# Search over strain along [100] under uniaxial stress for a chosen transverse strain of TiVSi4 (P2/c)

The transverse strain of TiVSi4 (P2/c) depends on the strain along [100] under uniaxial stress. The aim is a value of 0.49 %, within 0.05 %. The runs use r2SCAN in VASP 6.6.1. Calculations are available only at -2, -1, +1 and +2 %.

Run 1 is at +2 % and gives −0.51 %.

A result that is too low calls for a change of setting. The change is chosen because a crystal that is stretched in one direction usually shrinks across it. +1 % is taken next. It yields −0.26 %.

A linear estimate from the last two runs puts the target near −2.0 %. The closest setting that can be used is −2 %. The run there gives 0.52 %.

This is within the tolerance. The search ends here.